Screening crystals that contain oxygen for a target density

Calculations with PET-OMat-S in UPET were run on one candidate at a time to find which of 8 crystals that contain oxygen had a density of 7.0 g/cm³, within 0.1 g/cm³.

The candidates and their known mean atomic mass were as follows.

\begin{tabular}{lrr}
\hline
candidate & structure & mean atomic mass (u) \\
\hline
AlFe2BiO6 & R3 & 44.36 \\
Sr2FeBiO6 & Fm-3m & 53.61 \\
CaSc2NbO6 & R32 & 31.89 \\
MgHfO3 & R3c & 50.16 \\
NbVRu2O8 & Pm & 39.50 \\
WSnO4 & I4\_1md & 61.09 \\
LaLuO3 & cubic perovskite & 72.38 \\
Y2TiCuO6 & P2\_1/m & 38.52 \\
\hline
\end{tabular}

For crystals that contain oxygen, earlier results indicated that density mostly rose with mean atomic mass, with a higher mean atomic mass giving a higher density. Candidates were chosen accordingly.

Starting with CaSc2NbO6, the result was 4.2 g/cm³.

The value was too low. The search moved to a higher mean atomic mass with WSnO4 (61.09 u), which gave 8.1 g/cm³.

A straight line through the last two results put the target at a mean atomic mass of about 52.85 u. Of the remaining candidates, Sr2FeBiO6 came nearest, with 53.61 u, and it gave 6.4 g/cm³.

The search ended without a match. Based on the results so far and the rule that guided the search, the wanted crystal was expected to have a mean atomic mass between 53.61 u and 61.09 u, but none of the untried candidates fell in that range. The closest result was that of Sr2FeBiO6, at 6.4 g/cm³.